For NbW2Se2S4 (Cm) we set out to find the share of S replaced by Cl at which its lattice parameter c reaches 9.6114 Å, within 0.0020 Å, by calculation with PBE+D3(BJ) in the unnamed code. Only the settings 0, 8.33, 12.5 and 25 % were available for runs, and no values between them have been computed.

At 12.5 %, the first calculation returned 9.6258 Å. The result lay too high. To learn which way to move, we ran a second calculation at 25 %, giving 9.6412 Å. A linear estimate from the latest two points places the target at roughly 0.8 %, and the run at the nearest setting, 0 %, returned 9.6046 Å. Drawing a straight line through the two most recent results puts the target near 4.6 %. We therefore chose 8.33 %, which is as close as the settings allow, and found 9.6108 Å. Since this is within the tolerance, the search was complete.